### Searching among crystals that contain carbon for a given shear modulus

We are given 10 crystals that contain carbon and wish to find one whose shear modulus lies within 5 GPa of 143 GPa. The shear modulus is computed for a single candidate at a time, with PET-OMat-S in UPET.

Earlier calculations have provided the formation energy for every candidate. These are collected in the following table.

\begin{tabular}{lrr}
\hline
candidate & structure & formation energy (eV/atom) \\
\hline
Hf5CN4 & R-3m & -1.672 \\
Mo3PC2 & R32 & -0.108 \\
Ti4C3N & Pm-3m & -1.135 \\
Mn6AlCuC2 & P4/mmm & -0.117 \\
TaCrC2 & P4/mmm & -0.183 \\
Hf4CN2 & I-4m2 & -1.372 \\
ZrTa4C5 & C2/m & -0.721 \\
Si14GeC & P-4m2 & 0.073 \\
Ta2W3MoC6 & Cm & -0.223 \\
Si5Ge2C3 & I-4m2 & 0.189 \\
\hline
\end{tabular}

Among crystals that contain carbon, a higher formation energy has mostly gone with a lower shear modulus in earlier results, and this guides which candidate to try.

The first candidate is TaCrC2, whose shear modulus comes out at 157 GPa. That is too high, so we turn to a crystal with a higher formation energy: Mo3PC2, whose formation energy is -0.108 eV/atom. It gives 146 GPa. That matches the target of 143 GPa, so this crystal is the one sought.